The aim is to find, among 11 crystals with the cubic perovskite structure, a crystal with a bulk modulus of 73.58 GPa, accepted within 7.00 GPa. Each candidate is calculated separately with PBEsol, using VASP. Previous calculations have determined the volume per atom of each candidate. These values are collected in the table below.

```
candidate  volume per atom (Å³)
AgWO3                      11.8
BaFeO3                     11.9
TaClF3                     13.1
CsSnBr3                    38.1
KCdF3                      17.0
CsSnI3                     46.7
CsZnCl3                    24.4
LuCuO3                     10.3
CsSnCl3                    33.5
SrCuH3                     10.2
NaAgF3                     15.6
```

In earlier results for crystals with the cubic perovskite structure, the bulk modulus mostly falls as the volume per atom rises, so that a larger volume per atom goes with a lower bulk modulus. The candidates are chosen accordingly. For the first candidate, CsSnCl3, the calculation gives 25.73 GPa. To bring the value up, the next candidate should have a smaller volume per atom. The choice is CsZnCl3, at 24.4 Å³, which gives 41.52 GPa. Because the value is too low, the search turns to KCdF3, which has a smaller volume per atom (17.0 Å³). The calculation gives 63.15 GPa. The last two results, joined by a straight line, meet the target at a volume per atom of about 13.4 Å³. Of the remaining crystals, TaClF3 (13.1 Å³) is closest. It gives 159.52 GPa. By a straight line through the two latest results, the target lies near a volume per atom of 16.6 Å³. So next is NaAgF3, at 15.6 Å³: 69.63 GPa. That meets the target of 73.58 GPa within the tolerance, and the search stops after five runs.